### Search among crystals that contain tungsten for a specified effective electron mass

Which of 17 crystals that contain tungsten has an effective electron mass of 1.119 mₑ, to within 0.060 mₑ? Candidates are calculated one after another with PBEsol in VASP. The following table lists the band gap of the candidates, taken from previous calculations.

| candidate | structure | band gap (eV) |
|---|---|---|
| BaW2PbO8 | I-4 | 3.601 |
| LiLaW2O8 | I-4 | 4.033 |
| MgWO4 | I4_1/amd | 4.364 |
| ZrAg2WO6 | R-3 | 1.331 |
| HfCu2WO6 | R-3 | 0.535 |
| WSnO5 | Pmn2_1 | 0.747 |
| WTeO6 | P4/mbm | 0.683 |
| W2TeO9 | P-3m1 | 1.755 |
| BaMgWMoO8 | I-4 | 3.103 |
| Ba3WO6 | Fm-3m | 2.653 |
| Ba2CaWO6 | I4/m | 2.902 |
| Zn3WN4 | Pmn2_1 | 2.541 |
| Ag6WGeS8 | Pm | 0.749 |
| Ba2MgWO6 | Fm-3m | 2.873 |
| Mn3WO6 | R-3 | 0.304 |
| Li12WMoN8 | P-4m2 | 2.865 |
| Sr2CaWO6 | Pmmn | 2.813 |

Among crystals that contain tungsten, earlier results indicate that a larger band gap mostly goes with a larger effective electron mass. The choice of candidates follows this trend.

Calculated first, Ba3WO6 gives an effective electron mass of 0.652 mₑ.

This lies below the target. With its larger band gap of 3.601 eV, BaW2PbO8 is calculated next and gives 1.143 mₑ.

With this result inside the tolerance, the crystal sought has been found after two runs.